The aim here is to find the share of Pb replaced by Hf at which PbO2 (rutile) has a lattice parameter c of 3.37 Å, give or take 0.01 Å. Each run uses PET-MAD-S 1.6 in UPET 0.3.1. The available settings are limited to 0, 25, 50, 75 and 100 %.

First up is 100 %, giving 3.23 Å.

Run one used an extreme setting, and its value was too low. That leaves settings on one side only, and 50 % comes next, giving 3.34 Å.

Drawing a straight line through the last two results puts the target near 36 %. We run the nearest available setting, 25 %, and get 3.37 Å.

The run at 25 % gives 3.37 Å and meets the target. The search took three runs in total.

Below is a summary of all runs, in the same order in which they were carried out.

```
share replaced (%)  c (Å)
100                  3.23
50                   3.34
25                   3.37
```